Question: which of 10 crystals of space group P3m1 has a lattice parameter a of 3.403 Å, within 0.040 Å? Lattice parameter a was calculated one candidate at a time with PBE+D4 in VASP 6.6.1. Candidates with their known mean atomic mass:

```
candidate,mean atomic mass (u)
Cd2TeS,96.1
Bi5SbTe5Se,157.0
Ga3InTe2Se2,92.1
AlGa2N3,34.7
CdHgS2,94.3
Mg2BrCl3,39.1
Ga3InN4,47.5
MgHgS2,72.3
CdZnS2,60.5
Zn3CdTe4,102.4
```

For crystals of space group P3m1, previous results show a trend: higher mean atomic mass, mostly larger lattice parameter a. The choice of candidates follows it.

The calculated lattice parameter a of CdHgS2, the first candidate, is 4.171 Å.

Too high. Moving to a lower mean atomic mass, I ran Mg2BrCl3 (mean atomic mass 39.1 u) and got 3.678 Å.

Since the value is too high, a lower mean atomic mass is needed. AlGa2N3, with 34.7 u, gives 3.152 Å.

Nothing found. Going by the data collected and the rule the search follows, the window for mean atomic mass is 34.7 u to 39.1 u, and no remaining candidate sits inside it. The nearest value came from AlGa2N3: 3.152 Å.